Take Al2InB3Sb6 (Cm). We change its share of Sb replaced by As until the volume per atom is 19.00 Å³, within 0.30 Å³. The calculations are PBEsol, done in the unnamed code. There are runs at 0, 16.7, 50, 83.3 and 100 %. Those are the only settings we can use.

The search begins at 50 %, which gives 21.28 Å³. The value is above the target. We do not yet know the direction, so the next run is at 0 %. That gives 24.05 Å³. Wrong direction. The next run is at 83.3 %, on the other side. The result is 19.53 Å³. From a straight line through the last two runs, the target sits at roughly 93 %. Running at 100 %, the closest option, gives 18.80 Å³. This is close enough to 19.00 Å³. We are done, after four runs.